### Finding a desired density among crystals of two elements

We look among 14 crystals of two elements for one with a density of 2.898 g/cm³, within 0.600 g/cm³. The density is calculated for one candidate at a time, with PBE in SIESTA.

The mean atomic mass is known for every candidate. It is listed below.

| candidate | mean atomic mass (u) |
|---|---|
| IrRu (CsCl type) | 147 |
| NbZn2 (cubic Laves) | 75 |
| InPd2 (P6_3/mmc) | 109 |
| NbCu (R-3m) | 78 |
| LiMg7 (P-6m2) | 22 |
| Si4Ge (R3m) | 37 |
| Al7Ni (P-6m2) | 31 |
| Ru2Sn3 (P-4c2) | 112 |
| TiTa (P4/mmm) | 114 |
| IrRe3 (I4/mmm) | 188 |
| IrRu (P-3m1) | 147 |
| MgS (wurtzite) | 28 |
| CoCu3 (R-3m) | 62 |
| KH (rock salt) | 20 |

This trend holds for crystals of two elements in earlier results: a higher mean atomic mass mostly means a higher density. It guides the next choice.

1. First, IrRu (CsCl type): the density is 16.503 g/cm³.
2. Since the value is too high, we try MgS. Its mean atomic mass of 28 u is lower. The result is 1.987 g/cm³.
3. A straight line through the last two results puts the target at a mean atomic mass of about 35 u. Of the remaining candidates, Si4Ge comes nearest, at 37 u. It gives 2.868 g/cm³.

This crystal is the one sought, and the search stops.